**Finding the pressure that gives CoNi2B3 (C2/m) a set lattice parameter b**

UPET calculations with PET-OMat-S guide the search. The target is a lattice parameter b of 2.8984 Å for CoNi2B3 (C2/m), within 0.0010 Å. We vary the pressure. Our data set gives results at 0, 1.5, 3 and 6 GPa only.

The search starts at 0 GPa, with a result of 2.9086 Å.

Our current result is too high. Because pressure usually shortens the lattice parameters, we choose 1.5 GPa next. That run gives 2.9012 Å.

The value moves toward the target but stops short. We push on to 3 GPa. This gives 2.8938 Å.

No setting meets the target of 2.8984 Å. The settings 1.5 GPa and 3 GPa are neighbours, and the target lies between their results. Neither result falls within the tolerance. The closest is 1.5 GPa, with 2.9012 Å. A straight line between the two results reaches 2.8984 Å at about 2.1 GPa.

The table lists every run above in the order it was made.

```
pressure (GPa)	b (Å)
0	2.9086
1.5	2.9012
3	2.8938
```